### Searching among crystals that contain calcium for a chosen formation energy

The aim is to find which of 12 crystals that contain calcium has a formation energy of −3.710 eV/atom, within 0.100 eV/atom. The formation energy is calculated with PW91 in GPAW, one candidate at a time.

For each candidate, the volume per atom has been computed before. The following table lists these values.

```
candidate   structure  volume per atom (Å³)
CaF2           rutile                16.328
CaF2           P4/mmm                14.041
SrCaF4           R-3m                15.256
CaPdCl6           R-3                25.271
Ca2InAgO4      P4/mmm                17.327
CaPdBr6           R-3                29.863
CaF2           Pmc2_1                14.573
Ca3Ag      Cu3Au type                32.015
CaPdF6            R-3                15.494
CaMgS2           R-3m                20.462
CaF2             Pnma                12.831
CaZn2Ga2       P4/nmm                19.526
```

Among crystals that contain calcium, a larger volume per atom has mostly gone together with a higher formation energy in earlier results, and the search uses this as a guide.

The first calculation, for CaPdBr6, yields a formation energy of −0.953 eV/atom.

Since the last result is too high, CaZn2Ga2 is chosen next for its smaller volume per atom of 19.526 Å³. The calculation gives −0.347 eV/atom.

The result for CaZn2Ga2 went in the opposite direction to what the rule of thumb suggests, so the volume per atom is not the whole story. We go on with the search. As the result exceeds the target, we turn to a crystal with a smaller volume per atom, namely CaF2 (Pnma) (12.831 Å³), which yields −3.904 eV/atom.

A straight line through the last two results puts the target at a volume per atom of about 13.196 Å³. Of the crystals left, CaF2 (P4/mmm) comes nearest (14.041 Å³), and it gives −3.715 eV/atom.

Its result matches the target of −3.710 eV/atom within the tolerance, so the search stops after four runs with this crystal.